**Matching a required formation energy within crystals of space group P4/mmm**

Out of 13 crystals of space group P4/mmm, I want one whose formation energy comes to −3.332 eV/atom within 0.100 eV/atom. The calculations use rSCAN in VASP, and I do them for one candidate at a time. From earlier calculations I already have the mean nearest-neighbour distance of every candidate. They are listed here.

```
candidate,mean nearest-neighbour distance (Å)
PbSbNO2,2.1889
Pb2SeS,3.0297
Sr2TiNbO6,2.1347
ZrTaC2,2.2760
Fe2CoNi,2.4520
HfTiPb2O6,2.1374
TaAlGe2O6,2.0091
TaPbNO2,2.1860
Sn2SeS,2.9554
Ti3GeSnC3,2.2639
BaZrGa2O6,2.0565
BaZrAl2O6,1.9953
Sn2TeS,3.0617
```

Among crystals of space group P4/mmm, a larger mean nearest-neighbour distance has mostly gone with a higher formation energy in earlier results, so I chose the next candidate on that basis.

For ZrTaC2, the first candidate, I get −0.912 eV/atom.

Above the target, so next comes BaZrAl2O6, whose mean nearest-neighbour distance is smaller at 1.9953 Å. It gives −3.235 eV/atom.

That is within tolerance of the target, so this is the crystal the search was for.